Among 13 crystals that contain tin, a crystal with a minimum direct gap of 0.49 eV, within 0.09 eV, was sought. Candidates were calculated one after another using r2SCAN in GPAW 26.7.0. Before these calculations, the structures had been relaxed with PBEsol. Values of mean atomic mass, available in advance for all candidates, are listed here.

| candidate | structure | mean atomic mass (u) |
|---|---|---|
| SnTeO4 | Cmmm | 51.7 |
| MnSnO3 | R-3 | 44.3 |
| CsSnBrCl2 | P4/mmm | 80.5 |
| Ge3SnTe4 | Cm | 105.9 |
| Ag2SnCl6 | Fm-3m | 60.8 |
| Zn5SnS6 | P3m1 | 53.2 |
| CsSnF3 | cubic perovskite | 61.7 |
| SnO2 | P6_222 | 50.2 |
| SnO2 | I4_1/amd | 50.2 |
| K2SnF6 | P-3 | 34.5 |
| CsSnBr3 | cubic perovskite | 98.3 |
| Si3Sn | P3m1 | 50.7 |
| CsSnCl3 | cubic perovskite | 71.6 |

Candidates were picked using a trend seen in earlier results for crystals that contain tin, where those with a higher mean atomic mass mostly showed a smaller minimum direct gap. For the first candidate, Ag2SnCl6, the calculated minimum direct gap was 2.17 eV. The result was above the target, so the next candidate had a higher mean atomic mass. This was CsSnBrCl2 (80.5 u), which gave 0.46 eV. The tolerance was met with this crystal, and the search ended.